The question here is at which strain along [100] under uniaxial stress the density of ScNbO4 (Cmmm) reaches 4.659 g/cm³, within 0.005 g/cm³, and we answer it with r2SCAN calculations in VASP. Runs are only possible at the following settings: -1.6, -0.8, 0, +0.8 and +1.6 %.

At +0.8 %, the first calculation yields 4.591 g/cm³. Our current value is too low. Physics points the way here: stretching a crystal usually lowers its density. Following that, we moved to 0 % and obtained 4.619 g/cm³. A straight line through the last two runs reaches the target at about −1.14 %. The nearest available setting is −0.8 %, and it gives 4.644 g/cm³. From a straight line through the previous two points, the target should lie at roughly −1.28 %. Running at the nearest setting, −1.6 %, gives 4.670 g/cm³. No available setting gives a result within the tolerance. The target, 4.659 g/cm³, falls between what −1.6 % and −0.8 % produce, and these two are neighbours in the range. Of them, −1.6 % comes closest at 4.670 g/cm³. Interpolating linearly between the two results puts the target at roughly −1.26 %.

The runs discussed so far are summarised below, from first to last.

| strain (%) | density (g/cm³) |
|---|---|
| 0.8 | 4.591 |
| 0 | 4.619 |
| −0.8 | 4.644 |
| −1.6 | 4.670 |